The minimum direct gap of Si3GeO8 (Pmmm) as a function of biaxial strain in the (001) plane

The study seeks the biaxial strain in the (001) plane at which Si3GeO8 (Pmmm) has a minimum direct gap of 3.3 eV, within 0.1 eV. We run PBEsol in Quantum ESPRESSO to find it. Runs are available at 0, +0.8, +1.6 and +2.4 % and at no other setting.

Our first run uses 0 % and returns 3.9 eV. The opening run at the edge of the range returns a value above the target. That leaves settings on one side only, and +0.8 % comes next, with a result of 3.7 eV.

Drawing a straight line through the last two results places the target near +2.40 %. We take +2.4 %, the nearest setting we can use, and obtain 3.3 eV. That meets the target of 3.3 eV within the tolerance, and the search stops after three runs.